Using Quantum ESPRESSO with PBEsol, we search for the strain along [010] under uniaxial stress that brings the volume per atom of Mg2CdAsP (Pmm2) to 20.30 Å³ within 0.02 Å³. No setting other than -3.6, -2.4, -1.2 and 0 % can be sampled.

The search begins at −1.2 %, with a result of 20.23 Å³.

0 % is chosen next because the value is too low and stretching a crystal usually gives it more volume. This run gives 20.35 Å³. The search ends without a matching setting. Adjacent settings −1.2 % and 0 % bracket the target of 20.30 Å³, yet both miss the tolerance. The nearer result belongs to 0 % (20.35 Å³), and interpolation gives an estimate of about −0.5 %.